### Which of the crystals of three elements reaches the wanted band gap

Using GPAW with PBEsol, the workflow calculates the band gap of 10 crystals of three elements one by one until it finds a value of 2.16 eV, within 0.10 eV. For each candidate, the formation energy is known from previous calculations. The values are as follows.

| candidate | structure | formation energy (eV/atom) |
|---|---|---|
| ZrGeO4 | I-4m2 | −2.5302 |
| MgZn2Se3 | P3m1 | −0.8353 |
| NbAsP | Cm | −0.6829 |
| Si4Ge5Sn | Imm2 | 0.0426 |
| ZnGeTe2 | R-3m | −0.1342 |
| Al2CdS4 | spinel | −1.0188 |
| V2Cu3Ir3 | P-4m2 | −0.1193 |
| Tl2TeO3 | C2/m | −0.8648 |
| Al2Ni7Si2 | P-6m2 | −0.5144 |
| LuTlCu2 | Heusler | −0.1948 |

Among crystals of three elements, earlier results show that those with a higher formation energy mostly have a smaller band gap. This guides the choice of the next candidate. For ZrGeO4, the first crystal calculated, the band gap is 3.05 eV. With the last result too high, Al2CdS4 is chosen next for its higher formation energy of −1.0188 eV/atom. Its calculation gives 2.49 eV. From the last two points, a linear estimate suggests a formation energy of roughly −0.1282 eV/atom. The candidate nearest to this is ZnGeTe2, with −0.1342 eV/atom, and its result is 0.00 eV. Drawing a straight line through the two most recent results places the target near a formation energy of −0.9016 eV/atom. The nearest remaining crystal is Tl2TeO3, at −0.8648 eV/atom, which yields 2.12 eV. With this value the crystal meets the requirement, and no further candidates need to be calculated.